Among 9 crystals that contain nickel, we look for one whose formation energy is -0.20 eV/atom, to within 0.02 eV/atom. Each candidate is calculated separately with MACE-MPA-0, using MACE. Before starting, it helps to recall the mean nearest-neighbour distance of the candidates, known from earlier calculations:

| candidate | structure | mean nearest-neighbour distance (Å) |
|---|---|---|
| Ni5Pt | P-3m1 | 2.495 |
| Al5NiAg2 | Pmm2 | 2.615 |
| FeNi2 | I4/mmm | 2.503 |
| Ni3PtGe4 | R3 | 2.490 |
| Ni3Ag3Sn2 | Pm | 2.625 |
| FeCoNiW | Cmme | 2.525 |
| Ti2NiMoSi4 | Pm | 2.374 |
| TiAl8CoNi4 | P2/m | 2.450 |
| CoNi3SiGe3 | Pm | 2.333 |

Among crystals that contain nickel, a larger mean nearest-neighbour distance has mostly gone together with a higher formation energy in earlier results. This helps us decide which candidate to try next.

The first candidate is Ti2NiMoSi4, and its formation energy comes out as -0.48 eV/atom. The result is below the target. We therefore choose a candidate with a larger mean nearest-neighbour distance, namely Ni5Pt at 2.495 Å, and obtain 0.04 eV/atom. The last two results give a linear estimate. The target should lie at a mean nearest-neighbour distance of about 2.439 Å. Among those left, TiAl8CoNi4 is closest at 2.450 Å. It yields -0.53 eV/atom. A linear estimate gives a mean nearest-neighbour distance of about 2.476 Å. Among the remaining candidates, Ni3PtGe4 comes closest at 2.490 Å. It gives -0.20 eV/atom. That matches the target of -0.20 eV/atom, so this is the crystal we wanted, and the search is complete after four runs.